### Identifying, among crystals that contain zirconium, a crystal with a given formation energy

To find which of 11 crystals that contain zirconium reaches a formation energy of −2.8793 eV/atom to within 0.1000 eV/atom, candidates were calculated in turn using PBE as implemented in GPAW.

The mean atomic mass of each candidate is already known and is listed in the following table.

```
candidate,structure,mean atomic mass (u)
ZrSi2SnO8,Cm,32.84
ZrSiGeO6,P2,31.99
Zr3HfSe8,Pmmm,90.33
Ca2ZrSnO6,I4/m,38.61
BaZrSb6,C2/m,119.89
Zr7NbC4,R3m,64.96
ZrTiO4,P2/c,33.85
SrZrSnPbO6,I-4,60.07
ZrHfO4,P2_1/m,55.62
ZrTaGe2,Immm,104.36
Zr2HfCN2,Cmcm,66.83
```

Among crystals that contain zirconium, a higher mean atomic mass has in earlier results mostly gone with a higher formation energy, which served as a guide in choosing the next candidate.

The search begins with ZrTaGe2, which gives −0.3355 eV/atom. The result lies above the target, and the search moves to a lower mean atomic mass. For ZrTiO4 (33.85 u) the calculation yields −3.2190 eV/atom. The straight line connecting the two most recent results reaches the target at a mean atomic mass of about 42.16 u, so Ca2ZrSnO6, with 38.61 u, is calculated next. It gives −2.7232 eV/atom. The search ended without a match. Taken together, the results and the rule that guided the search place the sought crystal at a mean atomic mass between 33.85 u and 38.61 u, yet none of the remaining candidates falls within that interval. The closest value obtained was that of Ca2ZrSnO6, at −2.7232 eV/atom.